Exercise: at which pressure does the lattice parameter a of GaAlP2 (P3m1) reach 3.740 Å, within 0.005 Å? We answer this with PET-OMAD-S calculations in UPET 0.3.1. Consider only 0, 2, 4, 6 and 8 GPa, since runs at any other setting are not possible here.

At 4 GPa, the calculation yields 3.789 Å. With the value too high, the next setting is chosen on the side indicated by the fact that pressure usually shortens the lattice parameters. This is 8 GPa, and the result is 3.740 Å. The value is accepted. In total, two runs were made.